This page tracks a search: what strain along [111] under uniaxial stress brings the volume per atom of GaP (zinc blende) to 19.96 Å³, to within 0.03 Å³? The calculations use r2SCAN in VASP. The workflow accepts only -2, -1, 0, +1 and +2 % as settings, so the answer has to come from this list.

We begin with 0 %, which gives 20.22 Å³. The current value is too high. Physics tells us that stretching a crystal usually gives it more volume. On that basis we pick -1 % next and get 20.09 Å³. Fitting a straight line to the last two runs puts the target near -2.0 %. We take -2 %, the closest setting, which yields 19.96 Å³. That is close enough to the target of 19.96 Å³, and the search ends.